### Looking for the right formation energy among crystals that contain indium

Among 12 crystals that contain indium, we calculate the formation energy of one candidate at a time with PET-MAD-S 1.6 in UPET, looking for one within 0.0300 eV/atom of -0.2357 eV/atom.

What we already know is the mean atomic mass of each crystal:

| candidate | structure | mean atomic mass (u) |
|---|---|---|
| In3As2P | C222 | 87.5 |
| AlIn2As2P | Cm | 72.9 |
| Al2GaIn3As3P3 | Cm | 65.5 |
| YSc2InN4 | Cm | 43.7 |
| Al5InSbAs3P2 | P1 | 54.9 |
| AlIn5As6 | P-4m2 | 87.6 |
| Y2ScIn3N6 | Pm | 54.3 |
| AlIn2Sb2P | P3m1 | 88.5 |
| Li2InRh | F-43m | 57.9 |
| Al2GaIn5Sb2N6 | Pm | 64.1 |
| YIn3N4 | Cmmm | 61.2 |
| In4Sb2AsP | R3m | 101.1 |

The choice is guided by a pattern seen earlier in crystals that contain indium. Those whose mean atomic mass is higher mostly have a higher formation energy. Our first calculation, for AlIn5As6, gives -0.4097 eV/atom. Since the value falls short, we look for a higher mean atomic mass and choose In4Sb2AsP, with 101.1 u. Its result is -0.2613 eV/atom. This is the crystal we were looking for.